CdS (wurtzite): setting the mean nearest-neighbour distance by strain along [0001] under uniaxial stress

For CdS (wurtzite), runs with Stillinger-Weber in LAMMPS 22 Jul 2025 search for the strain along [0001] under uniaxial stress that brings the mean nearest-neighbour distance to 2.491 Å, within 0.002 Å. Sampling is restricted to -2.4, -1.2, 0, +1.2 and +2.4 %, with nothing in between.

First run: 0 %, giving 2.527 Å. So far the result is too high. Because stretching a crystal usually moves its atoms apart, the search turns to −2.4 %. The run there gives 2.491 Å. The target of 2.491 Å is met within the tolerance, and the search is complete after two runs.